The search described here concerns the pressure at which the mean nearest-neighbour distance of SnSiO4 (R-3m) attains 1.673 Å, allowing a deviation of 0.002 Å. It relies on calculations with r2SCAN, run in VASP. For this purpose, computations are limited to the values 0, 2, 4 and 8 GPa.

At 0 GPa, the first run produces a value of 1.682 Å.

It is known that pressure usually brings the atoms closer together. As the value at this stage is too high, the search proceeds to 4 GPa, which gives 1.665 Å.

A straight line fitted to the last two values meets the target at approximately 2.1 GPa. The run at 2 GPa, the setting closest to this estimate, returns 1.673 Å.

The target is thereby reached within the tolerance, and the search closes after three runs.

The complete set of runs is given in the table below, in chronological order.

```
pressure (GPa)  mean nearest-neighbour distance (Å)
0                                             1.682
4                                             1.665
2                                             1.673
```